Target density of NaNO3 (R-3c): determination of the pressure

Calculations with r2SCAN in VASP 6.6.1 determine the pressure at which the density of NaNO3 (R-3c) comes to 2.50 g/cm³, within 0.02 g/cm³. Runs can be performed at 0, 2.5, 5 and 7.5 GPa and at no other setting.

A first run at 0 GPa yields 2.35 g/cm³.
The current value is too low. It is known that pressure raises the density, so the search moves to 5 GPa and obtains 2.62 g/cm³.
The last two runs, joined by a straight line, reach the target at about 2.8 GPa. The run at 2.5 GPa, the nearest setting, yields 2.50 g/cm³.
The target 2.50 g/cm³ is met within the tolerance, which ends the search after three runs.